Sought: the share of Si replaced by Sn that gives Si2GeN4 (I-42d) a density of 5.0 g/cm³, within 0.1 g/cm³. All runs were made with PBEsol in VASP. No settings other than 0, 25, 50, 75 and 100 % were considered in the calculations.

First, a run at 75 % is performed, giving 6.0 g/cm³. The value is too high. Since one run does not show which way to go, a second run is made at 100 %. It gives 6.8 g/cm³. A linear estimate through the last two results gives about 44 %. The closest available setting, 50 %, is used next and yields 5.5 g/cm³. By a linear estimate from the last two runs, the target lies at about 31 %. The run is made at the nearest available setting, 25 %, and gives 5.0 g/cm³. The target 5.0 g/cm³ is thereby reached within the tolerance, and no further runs were made.